# Matching a target minimum direct gap among crystals that contain niobium

Among 9 crystals that contain niobium, one with a minimum direct gap of 4.98 eV, within 0.09 eV, was sought. Candidates were calculated one after another with r2SCAN+D3(BJ), using VASP 6.6.1.

Values of formation energy from earlier calculations were available for all candidates and are given below.

```
candidate   structure  formation energy (eV/atom)
NbReMoS6           Cm                     -1.0558
NbGaSe2S2          Pm                     -0.7828
Nb2SeS3Br4         Cm                     -1.1167
TaNb2VO10          Pm                     -2.8063
Nb2Sn3S10        C2/m                     -0.7939
NbBr5            I4/m                     -1.1299
NbSeSBr2         C2/m                     -1.0722
NbF5             I4/m                     -3.2694
NbCl5            I4/m                     -1.4351
```

For crystals that contain niobium, earlier results indicated that the minimum direct gap was mostly smaller where the formation energy was higher. This rule guided the search.

The first candidate was NbSeSBr2, whose minimum direct gap came out as 1.23 eV.

The value lay below the target, so TaNb2VO10, with a lower formation energy (-2.8063 eV/atom), followed. It gave 2.47 eV.

A candidate with a lower formation energy was needed because the result was too low. NbF5, with -3.2694 eV/atom, gave 4.96 eV.

As this crystal met the target of 4.98 eV, it was taken as the result of the search.